**Finding a crystal with a target volume per atom among crystals with the zinc-blende structure**

Using r2SCAN+SOC in the unnamed code, we compute the volume per atom of 11 crystals with the zinc-blende structure one by one until a candidate reaches 15.563 Å³ within 0.900 Å³. For every candidate, the mean atomic mass is already known and appears in the table below.

| candidate | mean atomic mass (u) |
|---|---|
| InN | 64 |
| WN | 99 |
| InAs | 95 |
| InSb | 118 |
| CdTe | 120 |
| GeC | 42 |
| InP | 73 |
| GaAs | 72 |
| HgTe | 164 |
| ZnTe | 96 |
| PbS | 120 |

For crystals with the zinc-blende structure, a higher mean atomic mass mostly goes with a larger volume per atom in earlier results. We use this trend to choose the next candidate.

We start with InP and obtain a volume per atom of 25.735 Å³. A lower mean atomic mass should lower the result, so we calculate GeC, with 42 u, and find 11.912 Å³. A linear estimate from the last two results places the target near a mean atomic mass of 50 u. The nearest remaining candidate, InN with 64 u, yields 15.608 Å³. This makes it the crystal sought, and the search stops here.